### Searching crystals that contain indium for a target volume per atom

Which of 15 crystals that contain indium has a volume per atom of 24.814 Å³, within 0.800 Å³? The volume per atom is calculated with PET-MAD-S 1.6 in UPET, one candidate at a time. The mean atomic mass of each candidate is already known and is listed in the table below.

```
candidate            mean atomic mass (u)
Y5InN6 (P2/m)                          54
Al2In4As5N (Cm)                        75
AlInBiAs (P3m1)                       106
GaIn4Sb2P3 (R3m)                       87
Al6InAs2N5 (Imm2)                      35
Ga2InSb3As2P4 (P1)                     74
Al2InSb3 (P3m1)                        89
InCu3PdBi (P-6m2)                     103
Ga5In3N8 (P3m1)                        50
InAuS3 (Cc)                            82
Sc2AlInN4 (Cmmm)                       36
AlIn2As2N (P3m1)                       70
SrLa2In (Heusler)                     120
YSc3Ga3In2N9 (P31m)                    44
InAlN2 (Pmn2_1)                        42
```

For crystals that contain indium, previous results suggest a simple guide: where the mean atomic mass is higher, the volume per atom is mostly larger as well. The candidates are picked with this in mind.

The first calculation, for Al6InAs2N5, gives a volume per atom of 13.835 Å³. Because this is too low, we try Ga2InSb3As2P4, which has a higher mean atomic mass (74 u), and obtain 24.757 Å³. The search ends with this crystal, after two runs.